# Screening crystals that contain zinc for a target maximum zone-centre phonon frequency without LO shift

This search covers 11 crystals that contain zinc. We seek a maximum zone-centre phonon frequency without LO shift of 186 cm⁻¹ within 20 cm⁻¹. Each candidate is calculated in turn with PBEsol in the unnamed code. The table lists the volume per atom of each candidate, taken from earlier calculations.

| candidate | structure | volume per atom (Å³) |
|---|---|---|
| ZnGeN2 | R3m | 11.5 |
| MgZn2O3 | I-4m2 | 11.8 |
| Ac2ZnPb | Heusler | 31.7 |
| CdZnS2 | Pmn2_1 | 21.8 |
| Zn3HgS4 | P-4m2 | 20.6 |
| Zn2CdTe3 | P6_3mc | 29.9 |
| Zn5CdTe5S | P3m1 | 27.4 |
| Y3ZnN | Pm-3m | 21.0 |
| ZnCdTeSe | Pmm2 | 27.9 |
| ZnCdSeS | Pmm2 | 23.4 |
| MgZnO2 | P-3m1 | 9.5 |

For crystals that contain zinc, volume per atom and maximum zone-centre phonon frequency without LO shift mostly move in opposite directions in earlier results. A larger volume per atom therefore suggests a lower maximum zone-centre phonon frequency without LO shift. We start with ZnCdSeS. It gives 269 cm⁻¹. This is too high, so a crystal with a larger volume per atom is next: Zn5CdTe5S, with 27.4 Å³. It gives 306 cm⁻¹. The value for Zn5CdTe5S moved away from the target. Thus volume per atom is not the only factor. We go on. Since the value is too high, we try Ac2ZnPb. Its volume per atom of 31.7 Å³ is larger. The result is 90 cm⁻¹. A linear estimate from the last two results points to a volume per atom near 29.8 Å³. The closest remaining candidate is Zn2CdTe3 (29.9 Å³). Its result is 196 cm⁻¹. The tolerance is met. The search is complete after four runs.